### Searching crystals that contain yttrium for a target effective electron mass

Target: an effective electron mass of 2.047 mₑ ± 0.020 mₑ, sought among 13 crystals that contain yttrium. Each candidate is a separate r2SCAN calculation in the unnamed plane-wave code.

The table below lists the band gap of each candidate, taken from earlier calculations.

| candidate | band gap (eV) |
|---|---|
| YScSi2O7 (C2/m) | 5.2 |
| YSc2AlN4 (R3m) | 0.6 |
| YAl6GaO12 (P1) | 4.7 |
| Y2InCu3O6 (C2/m) | 2.2 |
| Y2ScIn3N6 (Pm) | 1.2 |
| YScAlN3 (C2/c) | 1.0 |
| LuYGa2O6 (Imm2) | 4.6 |
| YGa2N3 (Immm) | 1.4 |
| Y5GaN6 (P-6m2) | 1.4 |
| Y2Zr2O7 (Fd-3m) | 3.4 |
| Y2Ga9InN12 (P1) | 1.8 |
| YBiSbBrO4 (I4/mmm) | 1.4 |
| LaYAl2O6 (Imm2) | 4.7 |

Earlier results for crystals that contain yttrium show that those with a larger band gap mostly have a larger effective electron mass, and this guided the choice of candidates.

A first calculation for YAl6GaO12 returns 0.388 mₑ. The value is below the target, so YScSi2O7 is chosen for its larger band gap of 5.2 eV. Its result is 2.039 mₑ. The result lies within the tolerance, which makes this the crystal being looked for.